Which share of Si replaced by Sn gives Si3GeO8 (Pmmm) a lattice parameter a of 3.03 Å, within 0.02 Å, is determined here by calculations with PBE in VASP 6.6.1. Runs could be performed at 0, 33.3, 66.7 and 100 % and at no other settings.

The search begins at 0 %, which gives 2.75 Å. With the first run placed at the extreme end of the range and its result too low, the search could only move in one direction. 33.3 % was therefore tried next, giving 2.89 Å. A straight line through the last two runs reaches the target at about 67 %. The nearest available setting is 66.7 %, which gives 3.03 Å. The result falls within the tolerance, which concluded the search.

The runs described above are collected in the table below, in the order in which they were carried out.

```
share replaced (%)  a (Å)
0                    2.75
33.3                 2.89
66.7                 3.03
```